Which pressure gives KScSn2O6 (P4/mmm) a band gap of 1.93 eV, within 0.04 eV? Runs with AM05 in VASP are used to find it. The crystal structures were relaxed with PBEsol before these calculations. Runs are available only at 0, 4, 8 and 12 GPa.

The first run, at 12 GPa, gives 2.13 eV. The starting setting was the most extreme one available. Its value exceeded the target. Settings on the far side do not exist, so the search moved the other way. With 4 GPa, the value is 1.82 eV.

A straight line through the last two results meets the target near 6.8 GPa. The run at 8 GPa gives 2.01 eV. No setting meets the target of 1.93 eV. The two neighbouring settings 4 GPa and 8 GPa give results on either side of it. Both miss the tolerance. The best available setting is 8 GPa, which gives 2.01 eV. Linear interpolation puts the target near 6.3 GPa.